Calculations with r2SCAN in GPAW 26.7.0 are used to find a strain along [100] under uniaxial stress for AlMo (Cmmm). At that setting, the mean nearest-neighbour distance should equal 2.710 Å within 0.001 Å. Runs are possible at 0, +1.5, +3 and +4.5 %, and at no other setting.

The search starts at 0 %, which gives 2.689 Å. The current value is too low. We recall that stretching a crystal usually moves its atoms apart. This points to +3 % as the next setting, and the calculation gives 2.703 Å.

On a linear estimate, the target lies at about +4.5 %. The nearest setting we can use is +4.5 %. There the value is 2.710 Å. The target of 2.710 Å is thus met. The search required three runs.